**The basal-plane Drude plasma energy of crystals of space group P3m1: a targeted search**

Which of 13 crystals of space group P3m1 has a basal-plane Drude plasma energy of 6.4 eV, within 0.1 eV? We answer this by calculating one candidate at a time with r2SCAN in the unnamed plane-wave code. For each candidate, the Fermi velocity is known from previous calculations, as listed here.

| candidate | mean Fermi velocity (×10⁵ m/s) |
|---|---|
| TaMoN | 5.80 |
| ZrWN | 6.30 |
| HfWCN | 3.62 |
| CuPdSnSb | 9.45 |
| WMoGe | 2.99 |
| HfWC | 2.39 |
| TaNbSi | 5.31 |
| WSiC2 | 4.82 |
| AgPdSnSb | 8.61 |
| NbVBC | 5.53 |
| NiAuSnSb | 7.35 |
| AlNiCu | 5.19 |
| AuPdSnSb | 8.97 |

Among crystals of space group P3m1, a higher Fermi velocity mostly goes with a higher basal-plane Drude plasma energy, as earlier results show. We use this to choose which candidate to calculate.

We start with ZrWN and obtain a basal-plane Drude plasma energy of 4.8 eV.

The value falls short of the target. A candidate with a higher Fermi velocity is AgPdSnSb (8.61 ×10⁵ m/s), and its result is 6.7 eV.

Too high. The next candidate should have a lower Fermi velocity, so we take NiAuSnSb, whose Fermi velocity is 7.35 ×10⁵ m/s. Result: 6.4 eV.

Hence this crystal is the one we set out to find, and the search ends.